The task is to find the share of Lu replaced by Sc at which LuMg (CsCl type) has a mean nearest-neighbour distance of 3.08 Å, within 0.01 Å, using LDA in GPAW. Calculations are available only at the following settings: 0, 33.3, 66.7 and 100 %.

At 0 %, the first run yields 3.13 Å. Because the first setting lay at the limit of the range and the value came out too high, only one side is left to search. The run at 33.3 % gives 3.08 Å. With this value inside the tolerance, the search is complete after two runs.